Using PBEsol in VASP, we look for the biaxial strain in the (110) plane at which GaInN2 (P-4m2) has a volume per atom of 13.08 Å³, give or take 0.02 Å³. We can only run the calculation at -2, -1, 0, +1 and +2 %.

To begin with, we calculate at 0 % and get 13.31 Å³.

With the value too high at this point, the physics helps: stretching a crystal usually gives it more volume. Following that, the next setting is -1 %, which gave 13.21 Å³.

Drawing a straight line through the last two results puts the target at about -2.3 %. We run at -2 %, the closest setting available, and get 13.09 Å³.

That is within the tolerance, so the search stops here.